Screening crystals of space group I-4 for a chosen refractive index

Among 9 crystals of space group I-4, I searched for one with a refractive index within 0.1 of 2.3, calculating the candidates one at a time with PBE in VASP 6.6.1. Earlier calculations give the minimum direct gap of all candidates, as listed below.

| candidate | minimum direct gap (eV) |
|---|---|
| AlAsO4 | 4.25 |
| AlPO4 | 5.65 |
| Sc2CdS4 | 2.63 |
| AlNO4 | 6.20 |
| Al2CdS4 | 2.80 |
| SnCO4 | 3.23 |
| BPO4 | 7.38 |
| GaPSe4 | 1.84 |
| Ga2CdSe4 | 1.33 |

For crystals of space group I-4, earlier results indicate that a larger minimum direct gap mostly goes with a smaller value of refractive index, and I chose the candidates with this in mind.

1. The first candidate is AlNO4, and its refractive index comes out as 1.6.
2. Since the result is too low, the next candidate has a smaller minimum direct gap. I chose SnCO4 (3.23 eV), which gives 1.9.
3. Too low, so I looked for a smaller minimum direct gap and took Ga2CdSe4 (1.33 eV). The result is 2.7.
4. A straight line through the last two results puts the target at a minimum direct gap of about 2.28 eV. Of the remaining candidates, Sc2CdS4 comes nearest, at 2.63 eV. It gives 2.3.

This is the crystal sought, with a value that matches 2.3 within the tolerance.